The question was which of 12 crystals that contain tellurium has a minimum direct gap of 3.3 eV, within 0.1 eV. The minimum direct gap had to be calculated with HSE06 in the unnamed plane-wave code for one candidate at a time. Before these calculations, the structures were relaxed with r2SCAN. The table below lists the mean atomic mass of each candidate, which was known beforehand:

```json
[
  {"candidate": "Cd2Pb2Te3Se (P3m1)", "mean atomic mass (u)": 138},
  {"candidate": "TlAgTe (P-6m2)", "mean atomic mass (u)": 147},
  {"candidate": "MgTe (P4_2/mnm)", "mean atomic mass (u)": 76},
  {"candidate": "SnPb2TeSe2 (Immm)", "mean atomic mass (u)": 136},
  {"candidate": "Sc2GeTe2Se2 (Imm2)", "mean atomic mass (u)": 82},
  {"candidate": "Zn2TeSe (I-42d)", "mean atomic mass (u)": 84},
  {"candidate": "HgCdTe2 (Pmc2_1)", "mean atomic mass (u)": 142},
  {"candidate": "Cd2Hg2Te3Se (P3m1)", "mean atomic mass (u)": 136},
  {"candidate": "Sr2MgTeO6 (Fm-3m)", "mean atomic mass (u)": 42},
  {"candidate": "TlAgTe (P4/nmm)", "mean atomic mass (u)": 147},
  {"candidate": "Cd3HgTe4 (P3m1)", "mean atomic mass (u)": 131},
  {"candidate": "Zn2CdTe2S (Cm)", "mean atomic mass (u)": 88}
]
```

Earlier results for crystals that contain tellurium show that those with a higher mean atomic mass mostly have a smaller minimum direct gap. I used this to guide the choice of candidates.

The first candidate was HgCdTe2, for which the minimum direct gap came out as 0.7 eV. This value is too low. A lower mean atomic mass was called for, so I chose MgTe, at 76 u, which gave 3.3 eV. This is the crystal sought. The search took two runs in total.